### Finding the biaxial strain in the (001) plane at which Sc5InN6 (P2/m) has the desired density

The question is at which biaxial strain in the (001) plane the density of Sc5InN6 (P2/m) reaches 5.06 g/cm³, within 0.01 g/cm³. I answered it with r2SCAN calculations in the unnamed code. Calculations can only be done at 0, +0.8, +1.6 and +2.4 %.

At +0.8 %, the first calculation gives 5.00 g/cm³. So far the value is too low. The next setting follows from the fact that stretching a crystal usually lowers its density, which points to 0 %. Its result is 5.06 g/cm³. With this result inside the tolerance, the search is complete after two runs.